# Finding the biaxial strain in the (11-20) plane that gives TaB2 (P6/mmm) a chosen density

For TaB2 (P6/mmm), the question is which biaxial strain in the (11-20) plane brings the density to 12.61 g/cm³ within 0.03 g/cm³. Calculations with PBEsol in the unnamed code were used to find out. Only a fixed set of settings was available for the calculations, namely -3, -2, -1 and 0 %, so the answer has to be one of these.

I started at 0 %, which gives 12.42 g/cm³.

It is known that stretching a crystal usually lowers its density. As the result up to this point was too low, this pointed towards -2 %, which gave 12.78 g/cm³.

A linear estimate based on the last two runs gives about -1.1 %. The nearest available setting is -1 %, and there the result is 12.60 g/cm³.

This lies close enough to the target of 12.61 g/cm³, and the search was therefore stopped after three runs.